Worked exercise: finding the strain along [100] under uniaxial stress that gives W3MoO12 (Cm) a chosen minimum direct gap

The task is to find the strain along [100] under uniaxial stress that brings the minimum direct gap of W3MoO12 (Cm) to 0.98 eV, within 0.02 eV. Each run is a calculation with PBEsol in VASP 6.6.1. Runs are possible only at the settings -2.4, -1.2, 0, +1.2 and +2.4 %.

A first calculation at +2.4 % yields 1.37 eV. The first setting lies at the end of the range. Its value is too high. So the search continues on the one side that is left, with +1.2 %. This gives 1.20 eV.

A straight line through the last two runs reaches the target at about -0.4 %. The nearest available setting is 0 %. It gives 1.08 eV. The linear estimate is -1.0 %. Of the available settings, -1.2 % is nearest. It yields 0.99 eV. That is close enough to 0.98 eV. No further run is needed.